I have 12 crystals that contain nitrogen to choose from and want one with a volume per atom of 12.1 Å³, within 0.5 Å³. The volume per atom is calculated with LDA in CP2K, candidate by candidate. The following list shows the mean atomic mass of all candidates, which is available before the search begins.

| candidate | structure | mean atomic mass (u) |
|---|---|---|
| CrN | rock salt | 33 |
| Mg2ZnC3N6 | C2/m | 20 |
| Sc3AlN4 | Cmmm | 27 |
| In3P2N | P3m1 | 70 |
| ScB5N6 | P-62m | 15 |
| Al3GaIn2N6 | Cm | 39 |
| In5As2P2N | R3m | 80 |
| GaBSbN | P3m1 | 54 |
| Ga5AsP3N | R3m | 53 |
| AlGaBN3 | P3m1 | 25 |
| Ga3BP3N | Cm | 41 |
| TiVCN | P4/mmm | 31 |

Within crystals that contain nitrogen, the earlier data show that a higher mean atomic mass usually means a larger volume per atom. This guides which crystal I look at next.

My first calculation is for Sc3AlN4, and it gives 10.2 Å³. Too low, so the next candidate should have a higher mean atomic mass. I pick CrN, with 33 u, which gives 8.1 Å³. For CrN the result went against the rule of thumb and away from the target. This tells me that more than the mean atomic mass matters, and I go on with the search. To bring the value up, I go to a crystal with a higher mean atomic mass: Ga5AsP3N (53 u). It gives 18.5 Å³. A linear estimate based on the last two results points to a mean atomic mass of about 41 u. With 41 u, Ga3BP3N is the closest candidate left. It gives 15.4 Å³. Too high, so the next candidate should have a lower mean atomic mass. I pick Al3GaIn2N6, with 39 u, which gives 11.9 Å³. This is the crystal I was looking for, so the search ends here.